It was to be found which of 11 crystals that contain silicon reaches a band gap of 1.574 eV, within 0.200 eV. For this, the candidates were calculated one at a time with PBEsol, using Quantum ESPRESSO.

For each candidate the formation energy was known beforehand from earlier calculations, as shown in the following table.

| candidate | formation energy (eV/atom) |
|---|---|
| TiSiO4 (Pmc2_1) | -2.945 |
| CdSiH2O4 (Pm) | -1.671 |
| Co2Ni3Si10 (Immm) | -0.526 |
| Si7Sn (R-3m) | 0.073 |
| ZrNbSi2 (Pmc2_1) | -0.817 |
| Si4Sn (R3m) | 0.117 |
| ZrHfSiO6 (P1) | -3.113 |
| SiO2 (I-42d) | -2.877 |
| TiSiO4 (C2/m) | -2.873 |
| Zr2HfSiO8 (Pmm2) | -3.056 |
| Si4Pb (R3m) | 0.278 |

The candidates were chosen with the help of earlier results for crystals that contain silicon, in which a higher formation energy mostly goes together with a smaller band gap. First, Si4Sn was calculated, with a result of 0.000 eV. Too low a result was obtained, and the next candidate, ZrNbSi2, was picked for its lower formation energy of -0.817 eV/atom. Its result is 0.000 eV. Too low, so the search moved to a lower formation energy, choosing CdSiH2O4 at -1.671 eV/atom. It gave 2.265 eV. The search has been stopped without a match. From the results so far and the rule that guided the search, the wanted crystal should have a formation energy between -1.671 eV/atom and -0.817 eV/atom, but none of the untried candidates falls in that range. The closest result was that of CdSiH2O4, with 2.265 eV.